A beginner's guide to choosing among films with (11-20) faces by electron affinity

Using PBE in CP2K, we calculate the electron affinity of one candidate at a time, looking among 15 films with (11-20) faces for one that gives 4.495 eV within 0.100 eV.

Earlier calculations give the band gap for every candidate, as shown in the following table.

```
candidate          crystal structure                     film  band gap (eV)
GaP(11-20)                      R-3m                    5.8 Å           0.18
In2CO(11-20)                    P3m1                    3.7 Å           0.36
Y2ScInN4(11-20)                 R-3m                    8.5 Å           0.54
Ga2AsN(11-20)                   P3m1                    5.4 Å           0.51
ScAlO3(11-20)                    R-3                   10.2 Å           3.47
InBP2(11-20)                     R3m                    3.6 Å           1.17
SrPbF4(11-20)                   R-3m                    6.3 Å           4.40
ScAl6In2N9(11-20)                  –  10 Å, Sc at the surface           1.52
BaCO3(11-20)                     R3m                    8.1 Å           3.81
AlN(11-20)                  wurtzite                   11.0 Å           2.94
Al2PN(11-20)                    P3m1                    5.2 Å           1.43
TiSiC2(11-20)                   P3m1                    8.1 Å           1.01
AlInO3(11-20)                    R3m                    8.2 Å           1.40
CdS(11-20)                 NiAs type                    3.8 Å           1.90
K2BrCl(11-20)                   R-3m                    9.2 Å           3.95
```

When we look at earlier results for films with (11-20) faces, a larger band gap tends to go with a smaller electron affinity. That gives us a sensible way to choose. Starting with Al2PN(11-20), we get an electron affinity of 4.103 eV. To bring the value up toward the target, we try TiSiC2(11-20), with a smaller band gap of 1.01 eV. The result is 3.289 eV. This is a reminder that a rule of thumb can fail: TiSiC2(11-20) took us further from the target. The band gap is not the only factor, so we keep searching. We are below the target, so we go to GaP(11-20), whose band gap of 0.18 eV is smaller. This gives 4.830 eV. From a linear estimate through the last two points, the target lay near a band gap of 0.36 eV. The nearest candidate left was In2CO(11-20), with 0.36 eV. Its result was 4.793 eV. We are above the target, so we go to Y2ScInN4(11-20), whose band gap of 0.54 eV is larger. This gives 2.872 eV. Too low. The next candidate should have a smaller band gap, so we take Ga2AsN(11-20), at 0.51 eV, and get 4.528 eV. This is within the tolerance of the target, so this crystal is the one we were looking for.